The question is which of 10 crystals of space group Pmn2_1 has a minimum optical phonon frequency of 161.31 cm⁻¹, within 3.00 cm⁻¹. We calculate the minimum optical phonon frequency with MACE-MPA-0 in MACE 0.3.16, one candidate at a time.

The table below lists the volume per atom of each candidate, taken from earlier calculations.

| candidate | volume per atom (Å³) |
|---|---|
| PtIrGe2 | 16.3 |
| CoNiB2 | 7.9 |
| ScInN2 | 15.4 |
| PdIrSi2 | 14.7 |
| TiTaCo2Si2 | 13.2 |
| PtIrSi2 | 14.9 |
| Mn2AsP | 12.9 |
| NiIrSi2 | 13.4 |
| Mn2AlB | 10.9 |
| Mo2AsP | 15.4 |

Within crystals of space group Pmn2_1, earlier results link a larger volume per atom to a lower minimum optical phonon frequency in most cases. This relation shapes the choice of candidates.

A first run for Mn2AsP yields 132.23 cm⁻¹.

Since the value is too low, we picked Mn2AlB, which has a smaller volume per atom of 10.9 Å³. The result is 108.01 cm⁻¹.

For Mn2AlB the value went the wrong way, which shows that the volume per atom alone does not decide the outcome. Since the value is too low, we picked CoNiB2, which has a smaller volume per atom of 7.9 Å³. The result is 161.50 cm⁻¹.

This is within the tolerance, so this crystal is the one sought.